Exercise: at which biaxial strain in the (11-20) plane does the mean nearest-neighbour distance of ZnHgS2 (P3m1) reach 2.379 Å, within 0.001 Å? We answer this with calculations using LDA in VASP 6.6.1. A calculation is possible at 0, +1, +2 and +3 %, but at no other setting.

The first run is at +2 %. It gives 2.390 Å.

We have a value that is too high. It is known that stretching a crystal usually moves its atoms apart. This points to +1 % as the next setting. That run gives 2.379 Å. The target of 2.379 Å is reached within the tolerance. The search ends after two runs.